### Matching a required Debye temperature within crystals that contain arsenic

This memo records a search among 11 crystals that contain arsenic for a Debye temperature of 237.5 K within 6.0 K, calculating one candidate at a time with PET-OMAD-S in UPET 0.3.1.

For each candidate, volume per atom is already available from earlier calculations:

| candidate | structure | volume per atom (Å³) |
|---|---|---|
| SrAs | P-62m | 29.895 |
| AlGa7Sb2As6 | R3 | 22.096 |
| Al4As3P | P-43m | 22.250 |
| Ga2In2AsN3 | Pm | 15.864 |
| Nb4As3P | Cm | 16.797 |
| Cu8SbAs3 | Amm2 | 14.262 |
| AlGa3InAs5 | R3m | 23.855 |
| GaIn3As2P2 | R3m | 25.459 |
| Cd2SiGeAs3P | P1 | 23.591 |
| GaIn3As4 | P-4m2 | 26.833 |
| Ga6As5P | P3m1 | 22.258 |

Among crystals that contain arsenic, volume per atom and Debye temperature mostly move in opposite directions in earlier results: a larger volume per atom goes with a lower Debye temperature. The search uses this.

Al4As3P is calculated first. Its Debye temperature is 390.6 K.

To bring the value down, a crystal with a larger volume per atom is taken: SrAs, at 29.895 Å³. Its result is 238.8 K.

This crystal is the one sought. The search is complete.